Searching crystals that contain platinum for a wanted volume per atom

We look for a crystal with a volume per atom of 14.15 Å³, within 0.30 Å³. There are 8 crystals that contain platinum to choose from. Each candidate is calculated on its own, with PBEsol in VASP.

The mean atomic mass of each candidate is already known. It is listed below.

| candidate | structure | mean atomic mass (u) |
|---|---|---|
| Al6Co3PtRu2 | P4/mmm | 61 |
| Cu2Pt | Immm | 107 |
| PdPt3Ir2Si3 | Amm2 | 129 |
| MgAuPt4 | P-6 | 167 |
| Pt4SiGe | I4_1/amd | 147 |
| In7Pt3 | Im-3m | 139 |
| Fe6CoPt | P4/mmm | 74 |
| RbTlPtI6 | F-43m | 138 |

Among crystals that contain platinum, the volume per atom is mostly larger where the mean atomic mass is higher. This is known from earlier results. We choose candidates with it in mind.

First we calculate Cu2Pt. Its volume per atom is 12.72 Å³. The value is below the target. So the next crystal should have a higher mean atomic mass. PdPt3Ir2Si3 has 129 u, and it gives 14.18 Å³. This matches the target of 14.15 Å³. The search ends here.